At what biaxial strain in the (001) plane does the density of GePb4C3 (P-4m2) reach 8.68 g/cm³, to within 0.02 g/cm³? We answer this with calculations using revPBE+D3(BJ) in CP2K 2026.2. Only the settings -3, -1.5, 0, +1.5 and +3 % are open to calculation, and no values in between can be tried.

Our first calculation is made at 0 %. It gives 8.86 g/cm³.

So far the value is too high. Physics gives a clear hint here: stretching a crystal usually lowers its density. Following that hint, we move to +3 % and obtain 8.69 g/cm³.

The search is finished, since this value is close enough to 8.68 g/cm³. It took two runs.